Goal: a density of 5.30 g/cm³, to within 0.10 g/cm³. The candidates are 10 crystals of space group R3m that contain selenium. rev-vdW-DF2 calculations in VASP 6.6.1 are run for one at a time. Each candidate comes with a known mean atomic mass:

| candidate | mean atomic mass (u) |
|---|---|
| In2TeSe | 109 |
| ScGeSbSe4 | 79 |
| GaInTeSe | 98 |
| ZrPbSe3 | 107 |
| Hg4SnTe4Se | 151 |
| ZnSnSeS | 74 |
| Zn4SnTe4Se | 97 |
| Cd4SnTe4Se | 116 |
| Sc2TeSe2 | 75 |
| TaSe2 | 113 |

Earlier results for crystals of space group R3m that contain selenium show a trend. Those with a higher mean atomic mass mostly have a higher density. This guides the choice.

The search begins with Zn4SnTe4Se. It gives 6.65 g/cm³.

Above target, so the search turns to a lower mean atomic mass. Sc2TeSe2 has 75 u and gives 4.90 g/cm³.

Next comes a linear estimate: a mean atomic mass of about 80 u. That points to ScGeSbSe4, whose mean atomic mass is 79 u. It gives 5.30 g/cm³.

This is within the tolerance. It is the crystal we were looking for.